The target is a density of 3.53 g/cm³, within 0.10 g/cm³, among 10 crystals of space group P4/mmm. Calculations with PBE in VASP were done for one candidate at a time. The table below gives the mean atomic mass of every candidate, which was known beforehand.

```
candidate  mean atomic mass (u)
Ta2AlC2N                     71
LiBe4                         9
La3N2                        89
LiSe4                        65
ZnPtP2Te3                   101
MoSi2                        51
Sn4SeS3                      81
ScInSbP3                     62
ScPtCl4                      64
Al4B3Sb                      33
```

Among crystals of space group P4/mmm, previous results show that the density is mostly higher where the mean atomic mass is higher, so the choice was guided by the mean atomic mass.

1. I began with Ta2AlC2N, which gives 9.57 g/cm³.
2. As this is too high, a crystal with a lower mean atomic mass was needed, and LiBe4, at 9 u, gives 0.96 g/cm³.
3. Based on a straight line through the last two results, the mean atomic mass needed is about 28 u. The closest remaining candidate is Al4B3Sb (33 u), giving 3.60 g/cm³.

This is close enough to 3.53 g/cm³ to meet the tolerance, so this crystal is the one that was wanted.